Finding a given maximum zone-centre phonon frequency without LO shift among crystals of space group P3m1

The question is which of 14 crystals of space group P3m1 has a maximum zone-centre phonon frequency without LO shift of 354 cm⁻¹, within 20 cm⁻¹. The maximum zone-centre phonon frequency without LO shift is calculated with PET-MAD-S 1.6 in UPET, one candidate at a time.

Below is the bulk modulus of each candidate, taken from earlier calculations.

| candidate | bulk modulus (GPa) |
|---|---|
| TiNbB | 141.71 |
| Zn3Hg3Te5Se | 43.61 |
| In2SbP | 51.46 |
| WMoSiC | 260.74 |
| Cd2HgTeS2 | 47.42 |
| In6AsP5 | 63.26 |
| InBSb2 | 53.77 |
| Ti3Mo3C2N4 | 284.70 |
| AlWC2 | 158.52 |
| K2Pb2SbP | 24.42 |
| TiAl2Rh | 117.73 |
| Cd2HgSeS2 | 54.09 |
| K2Mg2SbP | 23.07 |
| Ta3NbC2 | 239.99 |

Among crystals of space group P3m1, a higher bulk modulus has mostly gone with a higher maximum zone-centre phonon frequency without LO shift in earlier results. That guided the choice here.

First candidate: WMoSiC, giving 643 cm⁻¹.

Above the target. TiAl2Rh has a lower bulk modulus, 117.73 GPa, and gives 348 cm⁻¹.

So this crystal is the one that was wanted, and no further candidates need to be checked.